## Finding the strain along [0001] under uniaxial stress that gives Si6Ge5Sn (P3m1) the wanted density

At which strain along [0001] under uniaxial stress does the density of Si6Ge5Sn (P3m1) reach 3.99 g/cm³, within 0.01 g/cm³? I ran PET-OMat-S calculations in UPET to find out. The settings we could run are -2, -1, 0, +1 and +2 %. Nothing in between was computed.

The first calculation, at 0 %, gives 3.94 g/cm³.

The value so far is too low. Since stretching a crystal usually lowers its density, the next run goes to −2 %, which gives 3.99 g/cm³. Good enough. The search ends here, after two runs in total.